The aim is a crystal among 11 crystals that contain zinc whose bulk modulus is 106 GPa, within 4 GPa. The bulk modulus is obtained with MACE-MPA-0 in MACE 0.3.16 for one candidate after another.

For each candidate, the mean nearest-neighbour distance is known from earlier calculations:

```
candidate     structure  mean nearest-neighbour distance (Å)
ZnCuTe2          P4/mmm                               2.8096
Mg2Zn2CoO5         Imm2                               2.1450
Zn2Al5             C2/m                               2.8059
ZnAlInO4           Imma                               1.9946
MgZn5Se3S3           Pm                               2.4108
Mg3Zn4O7            R3m                               1.9960
CaZn3O4            P3m1                               2.0322
CaZnO2             P3m1                               2.0630
Zn6TeSe2S3         P3m1                               2.4108
MgZn2HgSe2S2       Ima2                               2.4506
MgZn4CdO6            P3                               2.0090
```

Earlier results for crystals that contain zinc show that those with a larger mean nearest-neighbour distance mostly have a lower bulk modulus. This trend guided the choice of candidates. MgZn5Se3S3 comes first and gives a bulk modulus of 59 GPa. Since the value is below the target, CaZnO2 is chosen for its smaller mean nearest-neighbour distance of 2.0630 Å. Its result is 90 GPa. The result falls short of the target. ZnAlInO4, whose mean nearest-neighbour distance is smaller at 1.9946 Å, follows and gives 160 GPa. Linear estimation places the target at a mean nearest-neighbour distance near 2.0474 Å. Among the candidates left, CaZn3O4 lies nearest, at 2.0322 Å, and its result is 106 GPa. This is the crystal sought. The search took four runs.